The aim is to find the share of Al replaced by In at which Zn2Al3GaO8 (R-3m) has a mean nearest-neighbour distance of 1.976 Å, within 0.006 Å. The mean nearest-neighbour distance is calculated with PBE in VASP. The available settings are limited to 0, 33.3, 66.7 and 100 %.

At 100 %, the first run yields 2.071 Å.

Settings on only one side remain after the first run, at an extreme setting, returned a value that is too high. Running 33.3 % next gives 1.974 Å.

This meets the target of 1.976 Å within the tolerance, and no further runs are needed.